# On the biaxial strain in the (0001) plane needed for a given volume per atom in NaBiS2 (R-3m)

Which biaxial strain in the (0001) plane gives NaBiS2 (R-3m) a volume per atom of 23.114 Å³, within 0.040 Å³, is determined here by calculations with r2SCAN+D3(BJ) in GPAW. Runs could be performed at -1.6, -0.8, 0, +0.8 and +1.6 % and at no other settings.

The first run, at 0 %, gives 23.349 Å³.

The value so far was too high. Since stretching a crystal usually gives it more volume, the next run moved to −0.8 %, which gave 23.137 Å³.

The result falls within the tolerance, which concluded the search.